Finding the biaxial strain in the (001) plane that gives Fe3O4 (Fd-3m) the wanted density

To find the biaxial strain in the (001) plane that brings the density of Fe3O4 (Fd-3m) to 4.85 g/cm³, within a tolerance of 0.01 g/cm³, a sequence of SevenNet-0 calculations was run with SevenNet. In practice this question can only be addressed at -2.4, -1.2, 0, +1.2 and +2.4 %, since these are the only settings at which runs are possible.

The opening run is made at −1.2 % and returns 4.96 g/cm³. The result so far was too high, and since stretching a crystal usually lowers its density, the next run used +1.2 %, which gave 4.85 g/cm³. This value is within the tolerance of the target, so no further runs were needed, and the search was complete after two runs.